At which strain along [001] under uniaxial stress does the uniaxial stress of W2MoSi6 (C222) reach -0.963 GPa, within 0.100 GPa? This section answers the question with CHGNet 0.3.0 calculations in the chgnet package. The set of allowed settings is limited to -1, -0.5, +0.5 and +1 %.

At -0.5 %, the first run gives a value of -0.442 GPa. At this point the value is too high. It is known that more stretching needs more tensile stress, so the search moves to -1 %. The result there is -1.016 GPa. This is within the tolerance, so the search ends after two runs. For exactly -0.963 GPa, interpolation between the runs gives a setting of about -0.954 %.